For BiSbTe3 (single layer), we vary the biaxial strain in its plane and calculate the maximum zone-centre phonon frequency without LO shift with LDA in GPAW 26.7.0 until it meets 159.8 cm⁻¹, within 1.0 cm⁻¹. For this question, the workflow performs runs at 0, +1.5, +3 and +6 % and at no intermediate setting.

At +1.5 %, the first calculation yields 166.4 cm⁻¹. The value lies above the target. A single run gives no direction, so we try +6 % next and obtain 145.9 cm⁻¹.

From a linear estimate on the last two points, the target lies at about +2.9 %. The run at the nearest setting, +3 %, gives 159.8 cm⁻¹. This value falls within the tolerance, and the search concludes.